# Screening crystals of space group P-3m1 for a chosen value of formation energy

Among 12 crystals of space group P-3m1, we look for one whose formation energy is −3.03 eV/atom, allowing 0.10 eV/atom. Each candidate's formation energy is calculated in turn using PW91 in VASP.

Earlier calculations provide the mean nearest-neighbour distance for each of the candidates, which we collect in the table below.

| candidate | mean nearest-neighbour distance (Å) |
|---|---|
| Ti3Nb3Al2C4 | 2.27 |
| Ti3Al2W3C4 | 2.23 |
| AlPd2Si2 | 2.48 |
| Ba3SrNb2O9 | 2.18 |
| ZrTiMo4N6 | 2.18 |
| AlCo2Si2 | 2.29 |
| WMoN2 | 2.19 |
| Cu2AuSn3 | 2.68 |
| TiAl2Ru3 | 2.60 |
| Ba3SrTa2O9 | 2.19 |
| TiAl | 2.79 |
| CuAuSn2 | 2.71 |

Within crystals of space group P-3m1, those with a larger mean nearest-neighbour distance have in earlier results mostly shown a higher formation energy, so the mean nearest-neighbour distance serves as a guide when choosing among the candidates.

1. Beginning with Ti3Al2W3C4, we find a formation energy of −0.53 eV/atom.
2. That is too high, so the next candidate should have a smaller mean nearest-neighbour distance: Ba3SrNb2O9, with 2.18 Å, which gives −3.03 eV/atom.

With −3.03 eV/atom, Ba3SrNb2O9 meets the target of −3.03 eV/atom, and the search ends after two runs.